Task: find the biaxial strain in the (0001) plane at which Mg2ZnO3 (P3m1) has a volume per atom of 11.87 Å³, within 0.01 Å³. The runs use rigid-ion Morse in LAMMPS. The choice of setting is limited to -2.4, -1.6, -0.8 and 0 %.

The calculation at 0 % comes first. It gives 11.92 Å³. The current value is too high. Physics tells us that stretching a crystal usually gives it more volume. This points to -0.8 %, which gives 11.87 Å³. The value lies within the tolerance, so we stop.